The question here is which share of In replaced by Sc brings the linear thermal expansion coefficient at 300 K of NaInS2 (R-3m) to 21.5 ×10⁻⁶/K, within 0.2 ×10⁻⁶/K. I ran PET-OMAD-S in UPET 0.3.1 to find it. The available runs cover 0, 33.3, 66.7 and 100 % and nothing in between.

Starting at 33.3 %, I obtain 19.4 ×10⁻⁶/K.
The value is too low. With a single run I cannot tell the direction, so I make a second run at 0 %, which gives 21.5 ×10⁻⁶/K.
This lies close enough to the target of 21.5 ×10⁻⁶/K, and I stopped after two runs.